# Volume per atom of Ni3Sn4 (C2/m) as a function of biaxial strain in the (100) plane

Aim: to find the biaxial strain in the (100) plane at which the volume per atom of Ni3Sn4 (C2/m) reaches 17.288 Å³, within 0.020 Å³. Method: PBEsol calculations in VASP. The protocol allows calculations at -3, -2, -1 and 0 % and at no intermediate or further settings.

At -3 % the first result is 16.981 Å³. At this stage the result is too low, and stretching a crystal usually gives it more volume. Setting -1 % is therefore run next. It gives 17.291 Å³. The result agrees with the target of 17.288 Å³ to within the tolerance, so the search is complete after two runs.